### The biaxial strain in the (0001) plane at which Ga2TeS (P-6m2) reaches a given mean nearest-neighbour distance

The runs below search for the biaxial strain in the (0001) plane that gives Ga2TeS (P-6m2) a mean nearest-neighbour distance of 2.473 Å, allowing 0.001 Å either way. They were done with PBE+D3(BJ) in CP2K. Calculations exist at -1.5, -0.75, 0, +0.75 and +1.5 %. Settings in between were not run.

The first run, at 0 %, gives 2.479 Å. We know that stretching a crystal usually moves its atoms apart. With the value so far too high, the next run is placed at −1.5 %. It gives 2.466 Å. A straight line through the last two runs reaches the target at about −0.69 %. The nearest available setting is −0.75 %, which gives 2.473 Å. Since this falls within the tolerance, the search is complete.